Searching films that contain gallium for a target electron affinity

Which of 12 films that contain gallium has an electron affinity of 4.09 eV, within 0.05 eV? The electron affinity is calculated with LDA in GPAW 26.7.0 for one candidate at a time.

For each candidate the band gap is already known from earlier work of this kind and appears in the table that follows.

```
candidate        crystal structure    film  band gap (eV)
Ga2InAs3(100)                 Imm2   8.1 Å          0.939
Ga2BiAs(11-20)                 R3m  10.5 Å          0.282
GaCuSe2(110)                 I-42d   7.8 Å          1.103
Ga2InSb3(100)                I-4m2   4.4 Å          0.682
Ga3AsP2(010)                  Imm2  11.7 Å          0.845
Al3GaSbAs3(010)                 Cm   4.1 Å          1.613
BeGaAgS3(100)                  P-1  14.6 Å          0.889
GaCu2BSe4(100)                 I-4  10.7 Å          0.222
GaInSbAs(11-20)               P3m1   4.3 Å          1.341
AlGaBiAs(11-20)                R3m  12.6 Å          0.304
GaAs(10-10)               wurtzite  10.3 Å          0.972
GaTlSe2(100)                I4/mcm   7.8 Å          0.732
```

The choice of candidates rests on earlier results for films that contain gallium: in these, a larger band gap usually comes with a smaller electron affinity.

1. First, Ga2InSb3(100) is calculated. Its electron affinity comes out as 4.24 eV.
2. Since the value is too high, Ga3AsP2(010) is chosen next for its larger band gap of 0.845 eV. It yields 4.47 eV.
3. The rule of thumb fails for Ga3AsP2(010), whose result lies further from the target. Other things besides the band gap matter, and the search continues. To bring the value down, a crystal with a larger band gap is needed. GaCuSe2(110), with 1.103 eV, gives 4.23 eV.
4. By a linear estimate, a band gap of about 1.254 eV should meet the target. Among the remaining crystals, GaInSbAs(11-20) lies nearest with 1.341 eV. Its result is 4.06 eV.

This crystal meets the target, and the search ends after four runs.